Runs with PET-OMAD-S in UPET 0.3.1 are to find the share of Sb replaced by As at which the longitudinal speed of sound of AlGa2InSb4 (Cm) is 3.962 km/s, within 0.020 km/s. Runs are possible only at 0, 25, 50, 75 and 100 %.

Start at 50 %, giving 4.174 km/s. The value is above target. One run does not show which way to go, so 75 % is tried next, giving 4.377 km/s. A straight line through the last two results points to about 24 %. 25 % is the nearest setting and gives 3.964 km/s. This lies within tolerance. No further runs are needed.